## Screening crystals of space group I-4 for a target minimum direct gap

The task is to find, among 12 crystals of space group I-4, one whose minimum direct gap is 4.5 eV within 0.1 eV. Calculations use r2SCAN in VASP, one crystal at a time.

The formation energy of each candidate, known from earlier calculations:

```
candidate   formation energy (eV/atom)
HfSi5N8                         -1.214
HfCuAgHgS4                      -0.738
CuAgHgGeS4                      -0.337
AlAg2BSe4                       -0.427
ScTlAg2S4                       -0.750
NaInW2O8                        -2.201
Ga2HgTe4                        -0.371
GaInAg2Se4                      -0.536
KLaZrSnO6                       -2.967
HfSn5N8                         -0.128
ZrAlAgTe4                       -0.539
ZnAl2S4                         -1.212
```

Guide for crystals of space group I-4, from earlier results: a higher formation energy mostly comes with a smaller minimum direct gap.

The first candidate is GaInAg2Se4. Its minimum direct gap comes out at 0.6 eV. Too low, so next is NaInW2O8, with its lower formation energy (-2.201 eV/atom). It comes out at 2.7 eV. To bring the value up, KLaZrSnO6 follows, whose formation energy of -2.967 eV/atom is lower. Result: 4.5 eV. This crystal is the one looked for, found after three runs.